## Search over pressure for a prescribed mean nearest-neighbour distance of Ta2O5 (I4/mmm)

This section describes a search for the pressure at which the calculated mean nearest-neighbour distance of Ta2O5 (I4/mmm) equals 1.899 Å within 0.001 Å. All runs used PBEsol as implemented in GPAW 26.7.0. Runs are available at 0, 2.5, 5 and 7.5 GPa and at no other settings.

The first run, at 0 GPa, gives 1.909 Å. Given that pressure usually brings the atoms closer together, and that the value found so far is too high, the search continues at 5 GPa. The result there is 1.889 Å. A straight line through the last two runs reaches the target at about 2.5 GPa. The nearest available setting is 2.5 GPa, which gives 1.899 Å. With the target of 1.899 Å now matched within the tolerance, the search ends after three runs.